The question is at which biaxial strain in the (0001) plane the Fermi velocity of ZnCuS2 (P3m1) reaches 3.94 ×10⁵ m/s, within 0.02 ×10⁵ m/s. Calculations with PBEsol in VASP answer it. The only settings that can be computed are 0, +1, +2 and +3 %.

The first setting tried is 0 %. The calculation gives 4.01 ×10⁵ m/s. With the starting setting at the edge of what is available and its result above the target, the search can only proceed in one direction. It moves to +1 %, where the calculation returns 3.94 ×10⁵ m/s. This value is close enough to 3.94 ×10⁵ m/s. The search ends after two runs.